This search covers 14 crystals of space group Cm, and the aim is a volume per atom of 14.908 Å³ within 0.600 Å³. Candidates are calculated one by one with SevenNet-l3i5 in SevenNet. The following table gives the mean atomic mass of each candidate, which is already known.

```
candidate,mean atomic mass (u)
Mg2TeS,52.07
ZrTi3Si8,38.29
Al3GaIn2As6,69.15
Hf2Sn2S5O3,66.89
GaAlN2,31.18
HfSi5Ge6,62.89
BaPb3S2O10,61.44
SiGeSn,73.14
Sc2ZrSiO7,29.20
Cd2Hg3Te3Se2,136.73
GdGa2InO6,50.75
BaSr2CdFe2O6,52.72
AlGa4SbAsP3,59.55
Ti3TaSi8,45.77
```

Among crystals of space group Cm, a higher mean atomic mass has mostly gone with a larger volume per atom in earlier results. The choice of candidates follows this trend.

The search opens with Mg2TeS, which gives 28.352 Å³. This is too high, so a crystal with a lower mean atomic mass is next: Sc2ZrSiO7, with 29.20 u. It gives 13.519 Å³. From a linear estimate through the last two results, the target lies near a mean atomic mass of 31.34 u. The closest remaining candidate is GaAlN2, at 31.18 u, which gives 11.172 Å³. This does not follow the rule of thumb: GaAlN2 lies further from the target than before, so more than the mean atomic mass is involved. The search continues. Since the result is below the target, the next candidate has a higher mean atomic mass. The choice is Ti3TaSi8 (45.77 u), which gives 14.612 Å³. With 14.612 Å³, Ti3TaSi8 meets the target of 14.908 Å³, after four runs.